The question is which biaxial strain in the (111) plane brings the in-plane stress of Mn3SnC (Pm-3m) to -5.577 GPa, within 1.000 GPa. Runs with PBEsol in VASP are used to find it. The search is restricted to -2.4, -1.2, +1.2 and +2.4 %, since runs are possible at these settings alone.

The search begins at +2.4 %, which gives 8.883 GPa. It is known that more stretching needs more tensile stress. With the current value too high, this fixes the side on which the next setting lies. The run at -1.2 % gave -5.373 GPa. The target was -5.577 GPa, and this result lies within the tolerance. The search therefore ends.